This section looks for a crystal among 9 crystals of space group Pa-3 whose band gap is 7.5 eV, give or take 0.1 eV. Candidates are calculated one by one with r2SCAN+rVV10 in the unnamed plane-wave code.

The mean atomic mass is already known for each candidate and is listed below.

| candidate | mean atomic mass (u) |
|---|---|
| TaSe2 | 112.96 |
| VTe2 | 102.05 |
| Te2C | 89.07 |
| NiSe2 | 72.21 |
| Se2C | 56.65 |
| CO2 | 14.67 |
| ZrTe2 | 115.47 |
| MoSe2 | 84.63 |
| CS2 | 25.38 |

Looking at earlier results for crystals of space group Pa-3, a higher mean atomic mass usually comes with a smaller band gap. The search makes use of this.

Starting with Se2C, the calculation gives 2.6 eV. The last result is too low, which points to a crystal with a lower mean atomic mass. For CO2, with 14.67 u, we get 7.5 eV. This crystal fits the target of 7.5 eV, which ends the search.